Finding the biaxial strain in the (001) plane that gives Si2GeSnO8 (Cmmm) a target minimum direct gap

Target: a minimum direct gap of 1.91 eV for Si2GeSnO8 (Cmmm), to within 0.02 eV, by varying the biaxial strain in the (001) plane. Calculations were done with optB88-vdW in SIESTA. Relaxation of the structures had been done with PBE ahead of these runs. We can carry out calculations at -1.6, -0.8, 0, +0.8 and +1.6 %, and at no other settings.

At 0 % the result is 2.02 eV. That is too high, and one run does not show which way to go, so we tried +0.8 % next, which gives 1.92 eV. That is within the tolerance of the target, so the search stops here.